Among 12 crystals of four elements, we calculate the elastic constant C13 of one candidate at a time with PET-OMAD-S in UPET, looking for one within 3.0 GPa of 182.3 GPa. The volume per atom of every candidate is known from previous calculations. Here they are:

| candidate | structure | volume per atom (Å³) |
|---|---|---|
| SrScB4C4 | P4/m | 10.109 |
| Cs2AgBiI6 | P4/mmm | 43.765 |
| BaZrAg2Sb4 | P4mm | 25.261 |
| YScIn2N4 | R-3m | 12.606 |
| Ga2In2Sb3P | R3m | 29.117 |
| Y4Pd4SiBi | P4/m | 20.988 |
| Ti3VC2N2 | R-3m | 9.277 |
| GaBSbP | P3m1 | 18.891 |
| LuBi2IO4 | P4/mmm | 17.841 |
| Ba2ZrTiTe6 | P-3m1 | 31.417 |
| La2ZnPtGe2 | P-6m2 | 22.488 |
| ZnCu2GeS4 | I-42m | 18.166 |

Past results for crystals of four elements point the way, since a larger volume per atom in these crystals has mostly come with a lower elastic constant C13. GaBSbP goes first, and its elastic constant C13 comes out at 26.3 GPa. Since the value falls short, we look for a smaller volume per atom and choose Ti3VC2N2, with 9.277 Å³. Its result is 180.3 GPa. This crystal fits the target of 182.3 GPa, and the search ends here.